SCAN calculations in VASP 6.6.1 are run on 8 crystals of space group P3m1 that contain iodine, one at a time, until one shows a minimum direct gap of 1.766 eV within 0.070 eV.

From earlier calculations, the candidates have the following volumes per atom:

```
candidate	volume per atom (Å³)
Ca2PI	32.8
Ca2BiI	39.9
Ca2SbI	39.1
Ba2SbI	52.8
Ag2PbAsI	27.6
Ca2AsI	34.3
Pb2SbI	40.1
Mg2PI	25.1
```

In earlier results on crystals of space group P3m1 that contain iodine, the minimum direct gap was mostly smaller for those with a larger volume per atom. This trend guides the choice.

We begin with Ca2SbI. Its minimum direct gap comes out as 2.244 eV. The last result is above the target, so Ca2BiI follows, whose volume per atom of 39.9 Å³ is larger. It yields 1.725 eV. That matches the target of 1.766 eV, and the search among the crystals stops here.